Question: which of 12 crystals that contain molybdenum reaches a density of 9.153 g/cm³, within 0.300 g/cm³? I compute candidates one by one using PBEsol in the unnamed plane-wave code. The table shows the mean atomic mass, which is known for all candidates.

| candidate | structure | mean atomic mass (u) |
|---|---|---|
| Hf2NbMo3N6 | P-62m | 68 |
| HfW2MoO8 | P2/m | 64 |
| NbMo3N4 | P-6m2 | 55 |
| CuIrMo2 | Pmm2 | 112 |
| Mo2SiGe | Cmmm | 73 |
| Sr2MgMoO6 | I4/m | 39 |
| Zr2WMoO10 | Cm | 44 |
| ZrTaWMoSi8 | P2 | 65 |
| ZnMoN2 | P-3m1 | 47 |
| GaMoO4 | Cmmm | 38 |
| Zn3Mo | P6_3/mmc | 73 |
| WMoC2 | Imm2 | 76 |

Among crystals that contain molybdenum, a higher mean atomic mass has mostly gone with a higher density in earlier results. This guides which candidate I try next.

1. Starting with CuIrMo2, I obtain 13.279 g/cm³.
2. Above the target, so the next candidate should have a lower mean atomic mass. WMoC2, at 76 u, gives 12.338 g/cm³.
3. Too high. I pick ZnMoN2, with a lower mean atomic mass of 47 u, and get 7.930 g/cm³.
4. Fitting a straight line to the last two results gives a mean atomic mass of about 55 u. The nearest candidate left is NbMo3N4, at 55 u, which gives 9.056 g/cm³.

The result is close enough to 9.153 g/cm³. I take this crystal as the answer.